Screening crystals that contain aluminium by density

Target: a density of 5.9 g/cm³, within 0.2 g/cm³. Candidates: 12 crystals that contain aluminium. Each is calculated with MACE-MPA-0 in MACE, one at a time.

For each candidate, the mean atomic mass is known in advance. The values are:

```
candidate,structure,mean atomic mass (u)
Al2Ga3InP6,C2,46.98
MgAl3GaCdO8,R3m,29.67
Al4As3P,Cm,45.46
Al4InN5,R-3m,29.28
Al2Au,antifluorite,83.64
Al4Sn,I4/mmm,45.33
AlIn3N4,C2/m,53.43
AlB2Sb3,P3m1,68.98
ScAl3Cd2O8,R-3m,34.19
AlGaIn2N4,P3m1,47.80
Zr2Ti2Al3Ga,P2/m,53.61
MgZrAl2O6,R32,26.55
```

The choice is guided by earlier results for crystals that contain aluminium. In these, the density is mostly higher where the mean atomic mass is higher.

1. We start with AlIn3N4, which gives 7.5 g/cm³.
2. Too high. Next is ScAl3Cd2O8, whose mean atomic mass is lower at 34.19 u. The result is 5.0 g/cm³.
3. The linear estimate for the mean atomic mass is about 41.12 u. Al4Sn comes closest among the remaining candidates, at 45.33 u. Result: 4.0 g/cm³.
4. Al4Sn did not follow the expected trend. Its result moved away from the target, so the mean atomic mass does not explain everything. The search continues. To bring the value up, a crystal with a higher mean atomic mass is chosen. This is AlGaIn2N4 (47.80 u), which gives 5.9 g/cm³.

This meets the target of 5.9 g/cm³. The search ends here.